To pin down the share of Ga replaced by Al at which GaAs (zinc blende) had a maximum zone-centre vibration frequency of 312.71 cm⁻¹, within 20.00 cm⁻¹, a series of PBEsol runs was made in VASP. Only a fixed set of settings was available for the simulations: 0, 25, 50, 75 and 100 %.

Starting at 75 %, the calculation returned 371.57 cm⁻¹. The first value was too high. Without knowing which way to move, we ran a second calculation at 50 %, which gave 367.88 cm⁻¹. Since the last step had not gone far enough, a run at 0 % followed. It gave 262.79 cm⁻¹. The last two runs, joined by a straight line, pointed to roughly 24 %. At 25 %, the closest setting on offer, the result was 355.25 cm⁻¹. No setting hit the mark. The neighbours 0 % and 25 % bracketed 312.71 cm⁻¹, yet both missed by more than the tolerance allowed. Of the two, 25 % came closest, with 355.25 cm⁻¹, and a straight line through both results crossed the target near 13 %.